Among 10 crystals that contain lead, I looked for one with a band gap of 2.871 eV, within 0.100 eV, calculating the band gap with r2SCAN in VASP 6.6.1 for one candidate at a time. The structures were not relaxed in these calculations but had been relaxed with PBEsol before. Below is the mean atomic mass of every candidate, which did not need to be calculated:

| candidate | mean atomic mass (u) |
|---|---|
| CaLaSn5Pb (Pmmm) | 122.5 |
| PbSbAsO6 (P312) | 55.5 |
| HfPbO3 (Amm2) | 86.7 |
| VPbN2 (R-3m) | 71.5 |
| ScNbPb2O6 (Amm2) | 64.8 |
| Ni3Pt3Pb2 (P-4m2) | 147.0 |
| CaZrTiPbO6 (Pm) | 48.2 |
| Si2Pb (I4/mmm) | 87.8 |
| Nb2PbO6 (P-31m) | 54.3 |
| ZrTi2Pb3O9 (P4/mmm) | 63.5 |

To choose the next candidate, I relied on earlier results for crystals that contain lead: those with a higher mean atomic mass mostly show a smaller band gap.

Starting with Si2Pb, I obtained a band gap of 0.000 eV.

To bring the value up, the next crystal needed a lower mean atomic mass. I took CaZrTiPbO6, with 48.2 u, and the result was 3.306 eV.

The last two results, taken on a straight line, point to a mean atomic mass of about 53.4 u. With 54.3 u, Nb2PbO6 comes nearest of the remaining candidates, and its result was 2.340 eV.

I regret that the search ended without finding a crystal that meets the requirement. By the rule that guided it and by the results obtained, the mean atomic mass of the wanted crystal should fall between 48.2 u and 54.3 u. No untried candidate lies in that interval. Of all the crystals computed, CaZrTiPbO6 came closest, with 3.306 eV.